Looking through crystals of four elements for a wanted minimum direct gap

Candidates: 16 crystals of four elements. Wanted: a minimum direct gap of 1.24 eV, allowing 0.10 eV. Each is calculated in turn with PBEsol in VASP.

Table of volumes per atom for the candidates, taken from earlier calculations:

```
candidate   structure  volume per atom (Å³)
YTaSi2O8        I-4m2                  11.0
ZrHfSn2O6       Fm-3m                  13.9
Al3GaSb3P          Cm                  26.7
Tl3AsSe2S          Cm                  27.1
Al3GaSb3As         Cm                  27.5
Zn6Te2SeS3       Pmm2                  22.5
BaZrFe2O6          R3                  12.1
Hg2Pb2SeS3       P3m1                  30.5
ScAl3B4N8          Pm                   8.7
CsHgAs3O6          R3                  20.0
Cs2ScAgCl6      P-3m1                  28.6
TaBi2PO8         P2/c                  14.3
Ca2ScNbO6        I4/m                  12.2
Pb5TeSe2S2       I4mm                  28.6
ZrHfGe2O8         I-4                  10.3
Lu8Te3SO8      P4/mmm                  16.8
```

In earlier results for crystals of four elements, a smaller minimum direct gap was mostly found together with a larger volume per atom. This steers the choice.

First candidate: ZrHfSn2O6, minimum direct gap 1.69 eV. The value is too high, so the next pick has a larger volume per atom. Lu8Te3SO8, with 16.8 Å³, gives 1.20 eV. This is the crystal sought (target 1.24 eV). Search stopped after two runs.